Search over pressure for a chosen lattice parameter a of Li2LaIn (Heusler)

The question here is which pressure brings the lattice parameter a of Li2LaIn (Heusler) to 7.060 Å, within 0.006 Å. I ran PET-OMat-S in UPET 0.3.1 to find it. The available runs cover 0, 0.5, 1 and 2 GPa and nothing in between.

The run at 0 GPa comes out at 7.122 Å.

With the value too high, I used what is known from physics: pressure usually shortens the lattice parameters. That pointed me to 1 GPa, and the run gave 7.059 Å. This result meets the target within the tolerance, and two runs were enough.